### Exercise: adjusting the biaxial strain in the (0001) plane to set the mean nearest-neighbour distance of SiSn3O8 (R-3)

Using SIESTA with optB88-vdW, we search for the biaxial strain in the (0001) plane at which the mean nearest-neighbour distance of SiSn3O8 (R-3) equals 1.949 Å within 0.001 Å. The runs are restricted to -1, -0.5, 0, +0.5 and +1 %, and no other settings can be used.

At 0 %, the first calculation gives 1.935 Å.

At this stage the value is too low. We know that stretching a crystal usually moves its atoms apart, so we move to +1 % and obtain 1.949 Å.

The target of 1.949 Å is met within the tolerance, and the search ends here.